Here is our question. Which of 9 crystals with the Heusler structure has a Fermi velocity of 5.86 ×10⁵ m/s, within 0.10 ×10⁵ m/s? We calculate the Fermi velocity for one candidate at a time, using AM05 in SIESTA. Before these calculations, the structures were relaxed. The method used for that step was PBEsol. Each candidate has a known mean atomic mass. The following table lists them.

| candidate | mean atomic mass (u) |
|---|---|
| MnCo2Si | 50.22 |
| Co2MoSi | 60.48 |
| LuPd2Sn | 126.63 |
| VCo2Si | 49.22 |
| CrCo2Si | 49.49 |
| MnInNi2 | 71.79 |
| Co2WSi | 82.45 |
| LuRu2Sn | 123.95 |
| LuNi2Sn | 102.77 |

Here is a useful pattern from earlier results. Among crystals with the Heusler structure, the Fermi velocity is mostly higher when the mean atomic mass is higher. This guides the search.

First we calculate LuNi2Sn. The result is 3.81 ×10⁵ m/s.

This falls short of the target. Next we look for a higher mean atomic mass. We take LuPd2Sn, whose mean atomic mass is 126.63 u. It yields 5.82 ×10⁵ m/s.

Here we have found the crystal we were looking for. No more candidates need checking.